A band gap of 0.21 eV, within 0.05 eV, is sought among 10 films that contain indium. Candidates are calculated one after another with PBE in the unnamed code. The table lists the candidates with their mean nearest-neighbour distance. The values come from earlier calculations.

<table>
<tr><th>candidate</th><th>crystal structure</th><th>film</th><th>mean nearest-neighbour distance (Å)</th></tr>
<tr><td>AlIn6(100)</td><td>C2/m</td><td>17.5 Å</td><td>3.152</td></tr>
<tr><td>InN(10-10)</td><td>wurtzite</td><td>12.4 Å</td><td>2.133</td></tr>
<tr><td>AlInSbAs(11-20)</td><td>P3m1</td><td>6.5 Å</td><td>2.566</td></tr>
<tr><td>AlIn2SbP2(100)</td><td>I4mm</td><td>5.6 Å</td><td>2.554</td></tr>
<tr><td>In2Ni3Bi2(110)</td><td>C2/m</td><td>4.0 Å</td><td>2.548</td></tr>
<tr><td>In2O3(100)</td><td>C2/m</td><td>19.3 Å</td><td>2.089</td></tr>
<tr><td>Al5InN6(10-10)</td><td>P31m</td><td>14.4 Å</td><td>1.891</td></tr>
<tr><td>InCu2Sb(11-20)</td><td>P-6m2</td><td>6.3 Å</td><td>2.587</td></tr>
<tr><td>Al3In2Sb5(11-20)</td><td>R3m</td><td>4.5 Å</td><td>2.686</td></tr>
<tr><td>In3Ag5(11-20)</td><td>P-3m1</td><td>7.8 Å</td><td>2.890</td></tr>
</table>

The search was guided by earlier results for films that contain indium. In these, the band gap is mostly smaller where the mean nearest-neighbour distance is larger. The search starts with AlIn6(100). The result is 0.00 eV. The result is too low. The next crystal, In3Ag5(11-20), has a smaller mean nearest-neighbour distance of 2.890 Å. It yields 0.00 eV. The result is below the target. So the next candidate has a smaller mean nearest-neighbour distance: InCu2Sb(11-20), at 2.587 Å. It gives 0.00 eV. The value is too low. The search moves to a smaller mean nearest-neighbour distance. In2Ni3Bi2(110), with 2.548 Å, gives 0.00 eV. This falls short of the target. InN(10-10) is chosen next, since its mean nearest-neighbour distance of 2.133 Å is smaller. The result is 0.24 eV. This crystal is therefore the one sought.